At which strain along [111] under uniaxial stress does Al4Sb3P (P-43m) have a band gap of 0.748 eV, within 0.009 eV? To be answered by PBEsol calculations in FLEUR. Runs are available only at 0, +1, +2 and +3 %.

At +2 %: 0.696 eV.

Low by more than the tolerance. Second point at +1 %: 0.753 eV. That meets the tolerance. No further runs needed.